**Tuning the band gap of HfAl2CdO6 (P-3m1) by varying the biaxial strain in the (0001) plane**

We look for the biaxial strain in the (0001) plane that brings the band gap of HfAl2CdO6 (P-3m1) to 1.69 eV, with a tolerance of 0.01 eV, using LDA calculations in GPAW 26.7.0. Calculations are possible at -1.5, 0, +1.5 and +3 %, but not at any setting in between.

The first run, at +3 %, gives 1.77 eV. At the extreme setting the value is too high. With no setting further out to try, the search has to continue on the opposite side, and 0 % is the next candidate. Its result is 1.58 eV. A linear estimate from the last two runs puts the target at about +1.7 %. The nearest setting we can use is +1.5 %, giving 1.69 eV. This result is close enough to the target, so no further runs are needed.

The runs discussed so far are summarised below, in the order in which they were performed.

| strain (%) | band gap (eV) |
|---|---|
| 3 | 1.77 |
| 0 | 1.58 |
| 1.5 | 1.69 |